Among 11 sheets that contain iodine, which reaches an energy above the bulk of 0.327 J/m² to within 0.006 J/m²? Calculations with SevenNet at the SevenNet-0+D3(BJ) level, one crystal at a time, decide it. From earlier calculations, the candidates have the following mean nearest-neighbour distances:

| candidate | form | mean nearest-neighbour distance (Å) |
|---|---|---|
| LaYGeI2 | 2 layers | 3.05 |
| LaYI2O2 | single layer | 2.65 |
| ZnI2 | 2 layers | 2.63 |
| Zn2PI | 2 layers | 2.42 |
| SrIF | 2 layers | 2.82 |
| LaBiI2O2 | 2 layers | 2.72 |
| SbAsI6 | 2 layers | 2.82 |
| BiI3 | 2 layers | 3.09 |
| CdI2O6 | single layer | 1.90 |
| CdI2 | 2 layers | 3.00 |
| HfIN | 2 layers | 2.44 |

The choice is guided by earlier results for sheets that contain iodine: where the mean nearest-neighbour distance is larger, the energy above the bulk is mostly lower.

1. For CdI2O6, the first candidate, the result is 0.833 J/m².
2. Since the value is too high, we pick SrIF with its larger mean nearest-neighbour distance (2.82 Å) and obtain 0.267 J/m².
3. The last two results, joined by a straight line, suggest a mean nearest-neighbour distance of roughly 2.72 Å. The remaining candidate nearest to it, LaBiI2O2 at 2.72 Å, yields 0.327 J/m².

The target, 0.327 J/m², is met within tolerance, so the search ends with this crystal after three runs.